### Picking a crystal from crystals that contain molybdenum by its elastic constant C11

This search aims to find which of 11 crystals that contain molybdenum reaches an elastic constant C11 of 150 GPa, to within 10 GPa. The calculations use PET-MAD-S 1.6 in UPET, one crystal after another. Previous calculations supply the starting point here, namely the formation energy of each candidate:

```
candidate  structure  formation energy (eV/atom)
Ti4MoC5         R-3m                     -0.8568
Mo2SiC          R-3m                     -0.0942
Mo2SiP         P-6m2                     -0.5337
HfMoSi          P3m1                     -0.0900
Ti2TaMo3      P4/mmm                     -0.1122
Al10WMo         P312                     -0.2176
Ti2MoCN2      I4/mmm                     -1.2651
RhMo3          Pm-3n                     -0.0262
Ti2MoN3       I4/mmm                     -1.3938
NbW4MoC6       P-6m2                     -0.2612
MoPb2         P6_222                      0.7350
```

The choice is guided by a trend seen in earlier results for crystals that contain molybdenum: those with a higher formation energy mostly have a lower elastic constant C11. The calculation begins with Ti4MoC5 and returns 468 GPa. Since the value is above the target, the search moves to a crystal with a higher formation energy, namely MoPb2 (0.7350 eV/atom), which gives 146 GPa. The result sits close enough to the target to settle the matter, and the search ends with this crystal after two runs.